**Finding the strain along [0001] under uniaxial stress that gives AlB2AsP2 (P3m1) a chosen band gap**

Target: a band gap of 0.65 eV for AlB2AsP2 (P3m1), within 0.02 eV. The setting to vary is the strain along [0001] under uniaxial stress. All runs use PBE in VASP. The search is limited to -1.2, 0, +1.2 and +2.4 %. Runs cannot be made at any other setting.

The first run is at +2.4 %. It gives 0.36 eV. Run one sat at the edge of the available settings. It came out too low. The remaining candidates all lie on one side. Next is 0 %. Its value is 0.58 eV. The last two runs define a straight line. It meets the target near -0.8 %. The run is made at -1.2 %, the nearest setting, and gives 0.66 eV. This is within the tolerance. The search ends.